### Selection of a crystal from crystals of space group P-3m1 by its transverse speed of sound

The search is for a crystal among 9 crystals of space group P-3m1 whose transverse speed of sound is 2.395 km/s within 0.100 km/s. Calculations with r2SCAN in the unnamed plane-wave code are done for one candidate at a time. Earlier calculations provide mean nearest-neighbour distance for all candidates, as summarised below.

```
candidate	mean nearest-neighbour distance (Å)
Sc5InN6	2.25
Pb3Te2S	3.14
ScGaCu2O4	1.89
Pb3SeS2	3.01
Na2PdC2	1.95
YSc2N3	2.30
TiNbN2	2.15
TiNb2C3	2.21
Ge3SeS2	2.72
```

Since earlier results for crystals of space group P-3m1 show that a lower transverse speed of sound is mostly found together with a larger mean nearest-neighbour distance, the candidates were chosen accordingly.

A first calculation for Sc5InN6 yields 5.405 km/s.

This is too high, so a crystal with a larger mean nearest-neighbour distance is taken next: Pb3Te2S, with a mean nearest-neighbour distance of 3.14 Å. It gives 1.853 km/s.

A straight line through the last two results puts the target at a mean nearest-neighbour distance of about 3.00 Å. Of the remaining candidates, Pb3SeS2 comes nearest (3.01 Å), and it gives 2.014 km/s.

A linear estimate from the last two results places the target near a mean nearest-neighbour distance of 2.70 Å. The closest remaining candidate is Ge3SeS2, at 2.72 Å, which gives 3.239 km/s.

The search is concluded without a match. Based on the results so far and the selection rule used, the sought crystal should have a mean nearest-neighbour distance between 2.72 Å and 3.01 Å, but none of the untried candidates falls in that range. The closest result, 2.014 km/s, was obtained for Pb3SeS2.